The target is an ionisation energy of 5.29 eV, within 0.05 eV, and the candidates are 11 sheets that contain tellurium. Calculations with PBE0@PBE in GPAW are run for one candidate after another. The calculations start from structures that were relaxed earlier with PBE+D3(BJ).

For each candidate, the band gap is already known from previous calculations and is listed below.

```
candidate                      form  band gap (eV)
MoTeS                      2 layers            2.1
Bi3SbTe6                   2 layers            1.3
Bi2Te3                     3 layers            1.2
GaTe        turned 180°, Te over Ga            2.0
Sb2Te3                     2 layers            1.4
InTe                   single layer            2.9
GaTeCl                     3 layers            3.6
Bi4Te2Se3S                 2 layers            1.2
Bi2TeSe2       parallel, Se over Bi            1.9
Ga3TeSe2               single layer            3.2
CdPbTe2                    3 layers            1.8
```

In earlier results for sheets that contain tellurium, the ionisation energy mostly rises with the band gap, so that a larger band gap goes with a higher ionisation energy. The candidates are chosen accordingly. For the first candidate, GaTeCl, the calculation gives 7.32 eV. To bring the value down, the next candidate should have a smaller band gap. The choice is Bi2Te3, at 1.2 eV, which gives 5.28 eV. This value matches 5.29 eV within the tolerance, so this crystal is the one that was looked for.